A minimum direct gap to order: picking from crystals of space group P6_3/mmc

The search covers 11 crystals of space group P6_3/mmc, looking for one with a minimum direct gap of 3.490 eV, within 0.070 eV. Each candidate is calculated separately with PBE0 in VASP. All geometries had first been relaxed with r2SCAN, a different method from the one used here.

The following table lists the known mean atomic mass of each candidate.

\begin{tabular}{lr}
\hline
candidate & mean atomic mass (u) \\
\hline
Rb3W2Cl9 & 67.4 \\
Mg2ZnO3 & 27.0 \\
BaPtS3 & 85.7 \\
AlAgS2 & 49.7 \\
AlInCd2O5 & 49.6 \\
AlAuS2 & 72.0 \\
ScInCd2O5 & 51.6 \\
BaPdS3 & 68.0 \\
YInCd2O5 & 56.5 \\
AlCuS2 & 38.7 \\
LiAlS2 & 24.5 \\
\hline
\end{tabular}

Among crystals of space group P6_3/mmc, a higher mean atomic mass has mostly gone with a smaller minimum direct gap in earlier results, and the search uses this to pick candidates.

We begin with Rb3W2Cl9. Its minimum direct gap comes out as 2.752 eV. That is too low, so the next candidate should have a lower mean atomic mass: ScInCd2O5, at 51.6 u. It gives 3.038 eV. A linear estimate from the last two results points to a mean atomic mass near 26.6 u. The closest remaining candidate is Mg2ZnO3, with 27.0 u, and its result is 5.057 eV. A straight line through the last two results puts the target at a mean atomic mass of about 46.1 u. Of the crystals left, AlInCd2O5 comes nearest, at 49.6 u, and gives 2.394 eV. A straight-line estimate from the last two runs calls for a mean atomic mass of around 40.3 u. Next comes AlCuS2, the nearest remaining candidate at 38.7 u, which gives 3.453 eV. The value lies within the tolerance, which makes this crystal the answer to the search.